This search looked for a crystal among 8 crystals that contain boron whose effective hole mass came to 0.862 mₑ within 0.060 mₑ, calculating each candidate in turn with LDA in SIESTA 5.4.2. Before these calculations, all structures had been relaxed using PBE.

Values of the minimum direct gap, taken from earlier calculations, were available for all candidates and are listed below.

| candidate | minimum direct gap (eV) |
|---|---|
| Al3BN4 (P3m1) | 4.4 |
| ScGa2BP4 (Pm) | 0.9 |
| KBe2BCl2O3 (R32) | 5.4 |
| KBe2BH2O3 (R32) | 4.8 |
| Sc2InBN4 (I-4m2) | 0.6 |
| AlIn2BN4 (Pm) | 0.9 |
| AlInB2N4 (R3m) | 1.0 |
| Al2GaBN4 (Cm) | 3.3 |

Among crystals that contain boron, a larger minimum direct gap had mostly gone with a larger effective hole mass in earlier results, and the candidates were chosen accordingly.

Sc2InBN4 was calculated first and gave 0.494 mₑ.

The result fell short of the target, and ScGa2BP4, whose minimum direct gap was 0.9 eV, was chosen for its larger minimum direct gap. It gave 0.691 mₑ.

Following a straight line through the two latest results, the target lay at a minimum direct gap of about 1.2 eV. AlInB2N4, at 1.0 eV, was the nearest of those left and gave 0.851 mₑ.

With this result, the crystal that had been sought was found after three runs.